Which of 12 crystals that contain calcium has a mean nearest-neighbour distance of 3.06 Å, within 0.04 Å? We answer this by calculating the mean nearest-neighbour distance of one candidate after another with PBEsol in GPAW. The mean atomic mass of each candidate is already known and is listed below.

```
candidate,mean atomic mass (u)
CaZrAl2O6 (P4/mmm),28.1
SrCaTi2O6 (Imm2),31.9
CaPb3 (Cu3Au type),165.4
Ca2ScTaO6 (Fm-3m),40.2
Sr2CaRu3O9 (P4/mmm),44.2
CaYPS (P4/mmm),48.0
CaZrTiPbO6 (Aem2),48.2
CaCoSi2O6 (C2/c),25.1
CsKCa2P2 (Pmmm),52.4
Ca2ZrHfO6 (P4/mmm),44.6
Ca2CdSb (Amm2),78.6
Ca3ZnF8 (Pm-3m),28.1
```

For crystals that contain calcium, earlier results indicate that the mean nearest-neighbour distance is mostly larger where the mean atomic mass is higher. This trend guides the search.

The first candidate is CaCoSi2O6, with a calculated mean nearest-neighbour distance of 1.74 Å.

Since the result falls short of the target, the next candidate has a higher mean atomic mass. This is Ca2CdSb (78.6 u), which gives 3.08 Å.

It is the crystal that was looked for, and the search ends here.